The task is to find the biaxial strain in the (001) plane at which Pt3IrSi4 (Pm) has a volume per atom of 15.44 Å³, within 0.05 Å³. Each trial is a MACE-MPA-0 calculation in MACE. The settings at which a run can be made are -3, -1.5, 0, +1.5 and +3 %, and none besides.

We begin at 0 % and obtain 15.02 Å³.

Our value is too low at this stage. Since stretching a crystal usually gives it more volume, the next setting to try is +1.5 %, and it gives 15.25 Å³.

From a linear estimate, about +2.7 % should hit the target. The closest available setting is +3 %, and its result is 15.47 Å³.

The value is now close enough to 15.44 Å³, and no further runs are needed.